The question here is simple: which pressure gives WSi2 (I4/mmm) a minimum optical phonon frequency of 266 cm⁻¹, to within 1 cm⁻¹? We answer it step by step with r2SCAN calculations in the unnamed plane-wave code. Runs are possible at 0, 2, 4 and 6 GPa, and at no other settings in between or beyond these.

The first run, at 4 GPa, gives 274 cm⁻¹. The value is too high, but with only one run we do not yet know which direction to take. A second run at 2 GPa gives 270 cm⁻¹.

Using a linear estimate based on the last two runs, the target should lie at about 0.0 GPa. We try 0 GPa, the nearest available setting, which gives 265 cm⁻¹. That falls within the tolerance, and the search is complete.